# Finding the biaxial strain in the (001) plane for a set volume per atom in FeCoNi2 (Pmm2)

At which biaxial strain in the (001) plane does the volume per atom of FeCoNi2 (Pmm2) come to 10.6 Å³, within 0.1 Å³? Calculations with PET-OMat-S in UPET 0.3.1 answer this. Runs are possible at -3, -2, -1 and 0 % only.

Starting at 0 %, the calculation gives 11.0 Å³. The current value is too high. It is known that stretching a crystal usually gives it more volume. This points the search to -2 %, and the run there gives 10.8 Å³. The step went the right way and stopped short, so the run at -3 %, further along, follows and gives 10.6 Å³. This meets the target of 10.6 Å³ within the tolerance, so no further run follows.